Finding the biaxial strain in the (001) plane that gives Mo4Te3Se5 (Pm) the wanted volume per atom

Calculations with the unnamed plane-wave code at the PBE+D3(BJ) level are employed to determine the biaxial strain in the (001) plane at which the volume per atom of Mo4Te3Se5 (Pm) equals 21.17 Å³ within 0.02 Å³. Only the settings -1.5, -1, -0.5 and 0 % are accessible to the calculations, which restricts the comparison to these points.

Starting at 0 %, one obtains 21.51 Å³.

The result so far was too high, and since stretching a crystal usually gives it more volume, the next run used −0.5 %, which gave 21.35 Å³.

A straight line through the last two runs reaches the target at about −1.06 %, and the nearest available setting, −1 %, gives 21.18 Å³.

As this result falls within the tolerance around the target of 21.17 Å³, the search stopped at this point.

Taken together, these calculations are summarized below in the order in which they were made.

```
strain (%)  volume per atom (Å³)
0                          21.51
−0.5                       21.35
−1                         21.18
```